Among 8 crystals of space group Cmmm, is there one whose volume per atom comes to 9.59 Å³, within 0.20 Å³? The volume per atom of each candidate is worked out in turn, using PET-OMat-S in UPET. The candidates and their known values of mean atomic mass are these:

| candidate | mean atomic mass (u) |
|---|---|
| Al3Ni2Pt | 65.57 |
| TaNbO4 | 56.31 |
| Ti3NiSi8 | 35.58 |
| Cu3Rh | 73.39 |
| CoAg | 83.40 |
| Ti8CN7 | 30.81 |
| TiSiO4 | 23.32 |
| LaAl2Co | 62.95 |

The choice is guided by what earlier results show for crystals of space group Cmmm: those with a higher mean atomic mass mostly also have a larger volume per atom.

1. First up is TaNbO4: its volume per atom comes out at 12.17 Å³.
2. Too high, so we turn to a lower mean atomic mass, choosing Ti3NiSi8 (35.58 u), which gives 15.72 Å³.
3. Contrary to the rule of thumb, Ti3NiSi8 takes us further from the target, a reminder that the mean atomic mass is not the whole story. We carry on. To bring the value down, the next choice has a lower mean atomic mass: TiSiO4, at 23.32 u, giving 9.36 Å³.
4. Joining the last two results with a straight line gives a mean atomic mass of about 23.76 u for the target, and among the remaining crystals Ti8CN7 (30.81 u) lies nearest. Its result is 9.69 Å³.

That settles it: this is the crystal that meets the target of 9.59 Å³.